The question is at which biaxial strain in the (001) plane the density of Zn6Al3GaO12 (Cm) reaches 5.23 g/cm³, within 0.01 g/cm³. We answer it with PBEsol calculations in VASP. The settings we can actually compute are -1, 0, +1 and +2 %, and no others.

Starting from 0 %, we obtain 5.19 g/cm³.

The value so far is too low. Since stretching a crystal usually lowers its density, the next setting to try is −1 %, and it gives 5.23 g/cm³.

That is inside the tolerance. No further runs are needed.